The task is to find which of 15 crystals of space group C2/m that contain sulfur has a volume per atom of 17.885 Å³, within 0.400 Å³. For this, the volume per atom of one candidate after another is calculated with HSE06, using the unnamed plane-wave code.

Each candidate has a known mean atomic mass, and these values are listed in the following table.

| candidate | mean atomic mass (u) |
|---|---|
| CdPbS2 | 96 |
| Zn6SeS5 | 53 |
| CdSn5S6 | 75 |
| Mg5SeS4 | 33 |
| Sn5PbS6 | 83 |
| AlGa2Cu3S6 | 46 |
| CdPb5S6 | 112 |
| Mg5CdS6 | 36 |
| Zn6Se5S | 68 |
| Ba5SeS4 | 89 |
| Mg6Se5S | 48 |
| AlWS4 | 57 |
| SnPb3S4 | 109 |
| BaW2S6 | 77 |
| Pb7Se2S5 | 126 |

Earlier results for crystals of space group C2/m that contain sulfur show that those with a higher mean atomic mass mostly have a larger volume per atom. This is used to guide the choice of the next candidate.

A value of 25.140 Å³ is obtained for BaW2S6, the first candidate.

A lower mean atomic mass should bring the value down, so Mg5SeS4 is chosen, with 33 u. Its result is 18.088 Å³.

The target, 17.885 Å³, is met within the tolerance, so the search ends with this crystal after two runs.